Out of 12 crystals that contain copper, we want the one with an elastic constant C33 of 129.1 GPa, give or take 5.0 GPa. Each candidate gets its own PET-OMat-S run in UPET. Earlier calculations gave the volume per atom for every candidate. The table lists them.

```
candidate   structure  volume per atom (Å³)
Lu2Ga8Cu       P4/mmm                18.323
La2CuAg        P4/mmm                26.221
CuAuI2           P3m1                31.182
La2CuPd        P4/mmm                24.688
Al4CuRh        P4/mmm                16.731
Cu5Se2S3          R3m                18.771
Sc2V2CoCu      P4/mmm                15.593
TiAlNiCu         P4mm                13.289
ZnCu2SiSe4        I-4                21.803
Fe4Ni2Cu         R-3m                11.579
CoCuSnBi         P3m1                19.202
CuAuSnBi         P3m1                22.926
```

Here is a useful trend. Among crystals that contain copper, when the volume per atom is larger, the elastic constant C33 is mostly lower. Earlier results show this. We follow it.

Let's begin with TiAlNiCu. We get 164.7 GPa. That's above the target. We go for a larger volume per atom: Sc2V2CoCu, with 15.593 Å³. Result: 151.0 GPa. A linear estimate from the last two results says: volume per atom near 19.276 Å³. The nearest candidate left is CoCuSnBi, with 19.202 Å³. Result: 130.3 GPa. That matches 129.1 GPa. This is the one. It took three runs.